At which biaxial strain in the (11-20) plane does the volume per atom of Ca2PI (R-3m) reach 28.53 Å³, within 0.05 Å³? We answer this with PBEsol calculations in CP2K. Only the settings -2.4, -1.6, -0.8 and 0 % are available for runs.

The first run, at -2.4 %, gives 28.19 Å³. So far the result is too low. We know that stretching a crystal usually gives it more volume, so we move to -0.8 % and get 28.86 Å³. Draw a straight line through the last two results: it hits the target near -1.59 %. The nearest setting we can use is -1.6 %, and it gives 28.52 Å³. This is within the tolerance, so the search stops here.

The runs described above appear below in the same order as they were made.

| strain (%) | volume per atom (Å³) |
|---|---|
| -2.4 | 28.19 |
| -0.8 | 28.86 |
| -1.6 | 28.52 |